## Finding the share of Ag replaced by Ni that gives Al3Ag2 (P-3m1) a chosen volume per atom

The aim is to find the share of Ag replaced by Ni at which the volume per atom of Al3Ag2 (P-3m1) reaches 17.8 Å³, within 0.3 Å³. Calculations with MACE-MPA-0 in MACE 0.3.16 answer this. Runs could be carried out at 0, 25, 50, 75 and 100 % and at no other setting.

At 100 %, the result is 13.9 Å³. The first run was made at an extreme setting. Its result was too low. This left only the settings on one side as candidates. The next choice was 50 %, which gave 15.7 Å³.

The direction was correct, but the step was too short. At 25 %, the result is 17.0 Å³. Following a straight line through the two latest results, the target should lie near 10 %. The run is made at 0 % and yields 18.4 Å³. No available setting gives a result within the tolerance. The target of 17.8 Å³ is bracketed by the neighbouring settings 0 % and 25 %. Of these, 0 % comes closest, with 18.4 Å³. A straight line through the two results meets the target at roughly 11 %.